At which biaxial strain in the (110) plane does the density of RbCl (CsCl type) reach 3.477 g/cm³, within 0.004 g/cm³? We answer this with calculations using PBEsol in Quantum ESPRESSO. Runs are available at -1, -0.5, 0, +0.5 and +1 % and at no other settings.

To begin, we try -0.5 %. The result is 3.453 g/cm³. The result is too low, and stretching a crystal usually lowers its density. Following that, we choose -1 % for the next run and obtain 3.475 g/cm³. That is within the tolerance, and no further runs are needed.